For GeSnS2 (Pmn2_1), the pressure is to be found at which the minimum direct gap equals 0.90 eV within 0.02 eV. Runs are made with TPSS in VASP. Structural relaxation was carried out in advance with rVV10. The available settings are restricted to 0, 2, 4 and 8 GPa.

The first run, at 0 GPa, gives 1.29 eV. At the outermost setting used in the first run, the value came out too high, which leaves only the settings on one side. Of these, 4 GPa is taken next and gives 1.09 eV.

A straight line through the last two runs reaches the target at about 7.8 GPa. The nearest available setting, 8 GPa, gives 0.89 eV. The target of 0.90 eV is thus reached within the tolerance, and the search ends here.